For TiCl2F2 (Cmmm), we search for the biaxial strain in the (010) plane that brings the volume per atom to 22.17 Å³, accepting any result within 0.04 Å³. All runs use r2SCAN+D3(BJ) in GPAW. Runs are available at -1, -0.5, 0, +0.5 and +1 % and at no other settings.

We begin at -1 % and obtain 21.98 Å³.

The value obtained so far is too low. Since stretching a crystal usually gives it more volume, the next run uses -0.5 %, which gives 22.18 Å³.

That is within the tolerance, and the search stops here, after two runs in total.